Adjusting pressure to bring W2SeS3 (P3m1) to a target minimum direct gap

For W2SeS3 (P3m1) I look for the pressure that brings the minimum direct gap to 1.539 eV, give or take 0.008 eV, using LDA in Elk 10.4.9. I did not relax the structures with the method used for these numbers. They were relaxed with PBE+D3(BJ) first. The settings available to me are 0, 1.5, 3 and 4.5 GPa, and no others.

Run 1, at 0 GPa, gives 1.434 eV.
Result of the first run too low, and that run used the extreme setting at its end of the range. So I can only move one way. 3 GPa gives 1.523 eV.
The value moved toward the target without reaching it, so I continue to 4.5 GPa and get 1.564 eV.
Search finished with no setting inside the tolerance. 3 GPa and 4.5 GPa sit next to each other and their results enclose 1.539 eV. The better of the two is 3 GPa, giving 1.523 eV. A straight line through both results crosses 1.539 eV at about 3.6 GPa.